This search aimed to find the pressure that brings the lattice parameter a of CrNiSe2 (P-3m1) to 3.540 Å, within 0.004 Å. All runs used PBEsol in the unnamed code. Only the settings 0, 2.5, 5 and 7.5 GPa were available for the runs.

At 7.5 GPa, the first calculation gave 3.514 Å.

Because pressure usually shortens the lattice parameters and the last result was too low, the next setting followed directly: 5 GPa. Its run gave 3.538 Å. With that, the target was met and the search was closed.